Al3Cu2Ru5 (P2/m): which pressure gives a lattice parameter c of 6.579 Å, to within 0.009 Å? Calculations with PET-OMat-S in UPET should answer this. Calculations are limited to the settings 0, 5, 10, 15 and 20 GPa.

Run 1, at 0 GPa, gives 6.676 Å. The result is too high, and pressure usually shortens the lattice parameters. Moved to 10 GPa accordingly, which gives 6.575 Å. Inside the tolerance, so search finished. Total: two runs.